### Selection among films with (11-20) faces by surface energy

Calculations with PET-MAD-S 1.6 in UPET, performed for one candidate at a time, were used to find which of 12 films with (11-20) faces has a surface energy of 0.597 J/m², within 0.070 J/m².

As a starting point, the following table gives the mean nearest-neighbour distance of each candidate from earlier calculations.

| candidate | crystal structure | film | mean nearest-neighbour distance (Å) |
|---|---|---|---|
| Al2InSb3(11-20) | P3m1 | 8.9 Å | 2.681 |
| CdSnPbTe3(11-20) | P3m1 | 8.8 Å | 2.917 |
| Ga2SiTe(11-20) | P3m1 | 6.2 Å | 2.458 |
| NbMoN2(11-20) | P-6m2 | 4.4 Å | 2.017 |
| LuMg(11-20) | WC type | 4.9 Å | 3.187 |
| YB2(11-20) | P6/mmm | 6.5 Å | 1.936 |
| ZnHgSe2(11-20) | P3m1 | 8.3 Å | 2.464 |
| CaSi2(11-20) | R-3m | 3.8 Å | 2.518 |
| GaInAsN(11-20) | P3m1 | 3.8 Å | 2.025 |
| ZrHf3N4(11-20) | R-3m | 8.0 Å | 2.183 |
| Na2Li2TeSe(11-20) | R3m | 7.1 Å | 2.722 |
| Cd2TeS(11-20) | R3m | 8.7 Å | 2.575 |

Guided by earlier results for films with (11-20) faces, candidates were chosen on the basis that a larger mean nearest-neighbour distance mostly goes with a lower surface energy among them.

The first candidate, YB2(11-20), gives a surface energy of 1.959 J/m².

Next, Cd2TeS(11-20) was chosen for its larger mean nearest-neighbour distance of 2.575 Å, since the previous value was too high. It yields 0.267 J/m².

Following the linear estimate of about 2.450 Å for the mean nearest-neighbour distance, the next candidate was Ga2SiTe(11-20) (2.458 Å), which yields 0.639 J/m².

Since its value matches the target of 0.597 J/m² within the tolerance, this crystal is the one that was looked for.